The question is at which strain along [001] under uniaxial stress the band gap of Si3SnO8 (P2/m) reaches 4.948 eV, within 0.009 eV. Calculations with HSE06@PBE in GPAW answer it. These calculations start from structures relaxed with PBEsol. The permitted settings are -1.5, -0.75, 0, +0.75 and +1.5 %. Runs at other settings are not possible.

The first run, at 0 %, gives 4.994 eV. The value is too high. One run gives no direction. The second run, at +0.75 %, yields 4.950 eV. This lies within the tolerance, and the search ends.